Selecting a crystal by effective hole mass from among crystals that contain aluminium

Target: an effective hole mass of 0.39 mₑ, within 0.06 mₑ, among 12 crystals that contain aluminium. Candidates are calculated sequentially with SCAN in VASP. For reference, the table below lists the band gap of every candidate, taken from earlier calculations.

```
candidate   structure  band gap (eV)
AlGaInP3         P3m1            1.5
Al2GaAsP2       I-4m2            1.8
ScAlGaN3         I4mm            1.2
InAlSb2          P3m1            0.6
Al2InSb3        I-4m2            1.0
Al4As3P         P-43m            1.6
AlTlAsP           R3m            0.4
ZnAlPS            R3m            2.6
LaScAl2O6       P-3m1            3.9
Al6Sb3As2P       P31m            0.7
Al2CuAgTe4      I-42m            0.9
Al2GaInO6       P-3m1            3.4
```

The choice of candidate is guided by earlier results for crystals that contain aluminium: in these, the band gap and effective hole mass mostly rise together, so a larger band gap points to a larger effective hole mass.

1. The first candidate is AlTlAsP, with a calculated effective hole mass of 0.09 mₑ.
2. Since the value is too low, Al2InSb3 is tried next because of its larger band gap of 1.0 eV. Its result is 0.14 mₑ.
3. The last result is short of the target, so the search moves to AlGaInP3, which has a larger band gap (1.5 eV). It returns 0.28 mₑ.
4. Linear estimate for the band gap at the target: about 1.9 eV. Nearest remaining candidate: Al2GaAsP2, at 1.8 eV, giving 0.28 mₑ.
5. The result lies below the target. We therefore move to a larger band gap and try ZnAlPS (2.6 eV), which gives 0.39 mₑ.

The value is close enough to 0.39 mₑ, so this is the crystal required.